The mean nearest-neighbour distance of 13 crystals of space group Pmm2 that contain gallium is to be calculated with r2SCAN in VASP, one candidate at a time, until one meets 3.01 Å within 0.01 Å.

The table below gives the known mean atomic mass of each candidate.

```
candidate,mean atomic mass (u)
GaCuSeS,61.08
AlGa3SbN3,49.99
AlGa3SbAs3,72.83
Ga2In2Sb3As,101.16
AlGa3SbP3,56.35
GaCu6Sb,71.59
AlGaIn2SbAs3,84.11
Zr2Hf4AlGa,124.14
AlGaIn2As3P,72.76
Ga4Sb3As,89.89
Al5GaSb5As,74.03
GaIn3SbAs3,95.09
Ga3InP4,55.99
```

Previous results for crystals of space group Pmm2 that contain gallium suggest that their mean nearest-neighbour distance mostly rises with the mean atomic mass, being larger where the mean atomic mass is higher. This relation guided which candidates were tried.

The search starts with AlGaIn2As3P, for which the mean nearest-neighbour distance is 2.48 Å. The value falls short of the target, so the next candidate has a higher mean atomic mass. This is Zr2Hf4AlGa, with 124.14 u, and it gives 3.01 Å. This is the crystal that was sought, and the search ends here.